### Selecting from crystals of three elements a crystal of given minimum optical phonon frequency

To identify, among 9 crystals of three elements, a crystal with a minimum optical phonon frequency of 173 cm⁻¹ to within 6 cm⁻¹, WC calculations in GPAW are carried out for one candidate after another.

The table below lists the bulk modulus of each candidate, taken from calculations carried out previously.

```
candidate              bulk modulus (GPa)
GaBP2 (P-4m2)                         118
ZrCoP (half-Heusler)                  182
Al3P2N (P3m1)                         103
TiSiO4 (F-43m)                        116
TaPtSi (half-Heusler)                 198
ScPdP (half-Heusler)                  130
TiInAu (half-Heusler)                 120
Al4As3P (Amm2)                         76
LaAlGa (P-6m2)                         69
```

In earlier results for crystals of three elements, the bulk moduli and minimum optical phonon frequencies have mostly risen together, a higher bulk modulus usually meaning a higher minimum optical phonon frequency. The selection follows this pattern. The calculation for LaAlGa, the first candidate, yields 73 cm⁻¹. To raise the result, a candidate with a higher bulk modulus is needed, and TiInAu (120 GPa) is calculated next, giving 168 cm⁻¹. This is the crystal that was sought, and the search ends after two runs.